Search over strain along [001] under uniaxial stress for the target transverse strain of PdPb2 (I4/mcm)

This search looks for the strain along [001] under uniaxial stress at which the transverse strain of PdPb2 (I4/mcm) comes to -0.84 %, within 0.10 %, using r2SCAN in VASP. For this question, the workflow performs runs at -3, -1.5, +1.5 and +3 % and at no intermediate setting.

We start at -1.5 % and obtain 0.54 %.

Because a crystal that is stretched in one direction usually shrinks across it, a result that is too high points to +1.5 % as the next setting. That run gives -0.41 %.

A linear estimate from the last two runs puts the target near +2.9 %. We run at +3 %, the closest available setting, and obtain -0.88 %.

With the result inside the tolerance around the target of -0.84 %, the search finishes after three runs.